The question was at which pressure PbTiO3 (P4mm) would have a lattice parameter a of 3.8372 Å, to within 0.0030 Å. Calculations with AM05 in SIESTA were used to answer it. Runs were possible only at the settings 0, 4, 8 and 16 GPa, so the calculations were limited to these values.

I started at 8 GPa, which gave 3.8754 Å.
At this point the value was too high. From physics, pressure usually shortens the lattice parameters. Following this, 16 GPa was run next and gave 3.8365 Å.
This was within the tolerance of the target, so the search ended.
Interpolating between the runs, exactly 3.8372 Å would have been reached at about 15.86 GPa.